### A wanted maximum atomic spin moment among crystals that contain gallium

Which of 11 crystals that contain gallium has a maximum atomic spin moment of 3.6 μB, within 0.2 μB? This is found by calculations with r2SCAN in VASP, one candidate at a time. Earlier work provides mean nearest-neighbour distance for each candidate, as listed in the following table.

| candidate | structure | mean nearest-neighbour distance (Å) |
|---|---|---|
| Mn3GaCo4 | Cmmm | 2.46 |
| Mg2Ti3GaO8 | R-3m | 1.99 |
| SmGa3Au | I-4m2 | 2.68 |
| HfGa2Cu2SnO8 | Imm2 | 2.00 |
| MnGaNi2 | Heusler | 2.50 |
| MnGaSe2I | P2/m | 2.61 |
| GaFe2Pt | F-43m | 2.58 |
| Mn2AlGaSn2 | P4mm | 2.69 |
| SmGa3Pd | I-4m2 | 2.67 |
| GaInCuO4 | R3m | 1.97 |
| Sr2GaOsO6 | Fm-3m | 2.13 |

Among crystals that contain gallium, a larger mean nearest-neighbour distance has mostly been found together with a larger maximum atomic spin moment. The choice of candidates is guided by this.

1. The first candidate is MnGaSe2I. Its maximum atomic spin moment comes out as 4.4 μB.
2. The result is too high. A smaller mean nearest-neighbour distance is therefore sought. Mn3GaCo4 is chosen (2.46 Å), and it gives 3.1 μB.
3. By a linear estimate, a mean nearest-neighbour distance of about 2.52 Å is needed. The closest remaining candidate is MnGaNi2 (2.50 Å). The result is 3.7 μB.

This crystal meets the requirement. The search is finished after three runs.